Which of 10 crystals of space group P4/nmm has a maximum zone-centre phonon frequency without LO shift of 231 cm⁻¹, within 20 cm⁻¹? To answer this, we calculated the maximum zone-centre phonon frequency without LO shift of the candidates one at a time, with PET-OMat-S in UPET. As a starting point, the volume per atom of each candidate, obtained in earlier calculations, is given in the table below.

| candidate | volume per atom (Å³) |
|---|---|
| HfTiSi | 17.274 |
| NaTiAs | 21.381 |
| RuWN | 11.647 |
| ThAl2Au2 | 20.381 |
| CuMo | 14.072 |
| HfSiSe | 18.417 |
| WO3 | 14.350 |
| Co2Sb | 14.649 |
| WSiGe | 14.567 |
| NaCdSb | 28.438 |

The selection was guided by the trend seen earlier for crystals of space group P4/nmm, in which a larger volume per atom mostly comes with a lower maximum zone-centre phonon frequency without LO shift.

For CuMo, the first candidate, the maximum zone-centre phonon frequency without LO shift turned out to be 284 cm⁻¹. Since the value lay above the target, the next candidate was Co2Sb, which has a larger volume per atom of 14.649 Å³, and its calculation returned 232 cm⁻¹. The target of 231 cm⁻¹ is therefore met by Co2Sb, with a value of 232 cm⁻¹, and two runs were needed to find it.